**Searching crystals of two elements for a chosen density**

Using rev-vdW-DF2 in CP2K 2026.2, we will calculate the density of 12 crystals of two elements one by one until we find one at 7.50 g/cm³, allowing a deviation of 0.30 g/cm³. As a starting point, the known mean atomic mass of every candidate is listed in the table below.

```json
[
  {"candidate": "Ta2O5", "structure": "Pmmn", "mean atomic mass (u)": 63},
  {"candidate": "Sr2N", "structure": "R-3m", "mean atomic mass (u)": 63},
  {"candidate": "SnC", "structure": "wurtzite", "mean atomic mass (u)": 65},
  {"candidate": "GeSn", "structure": "R-3m", "mean atomic mass (u)": 96},
  {"candidate": "Al2O3", "structure": "R-3c", "mean atomic mass (u)": 20},
  {"candidate": "SnO2", "structure": "fluorite", "mean atomic mass (u)": 50},
  {"candidate": "Sn3As4", "structure": "Fd-3m", "mean atomic mass (u)": 94},
  {"candidate": "YSe", "structure": "rock salt", "mean atomic mass (u)": 84},
  {"candidate": "TaW2", "structure": "I4/mmm", "mean atomic mass (u)": 183},
  {"candidate": "P3N5", "structure": "Imm2", "mean atomic mass (u)": 20},
  {"candidate": "SrAg5", "structure": "P6/mmm", "mean atomic mass (u)": 104},
  {"candidate": "TaO2", "structure": "P4_2/mnm", "mean atomic mass (u)": 71}
]
```

Here a trend helps: among crystals of two elements, a higher mean atomic mass mostly goes with a higher density, according to earlier results. This guides which candidate to try next.

First on the list is Al2O3, which gives a density of 3.89 g/cm³.

This is too low, so a crystal with a higher mean atomic mass is taken next: Ta2O5, with 63 u. It gives 7.63 g/cm³.

This crystal matches the target, which ends the search after two runs.